Finding the biaxial strain in the (0001) plane at which Zn5Te3Se2 (R3m) reaches a wanted minimum direct gap

At which biaxial strain in the (0001) plane does the minimum direct gap of Zn5Te3Se2 (R3m) reach 0.54 eV, within 0.01 eV? We answer this with PBEsol calculations in SIESTA. Runs can be performed at -3.6, -2.4, -1.2 and 0 %, but not at any intermediate setting.

The first calculation, at 0 %, yields 0.61 eV. The first run used an end setting of the range and gave a value that is too high, so only settings on one side remain. We therefore continue with −2.4 %, which gives 0.54 eV. The result falls within the tolerance, and no further runs are needed.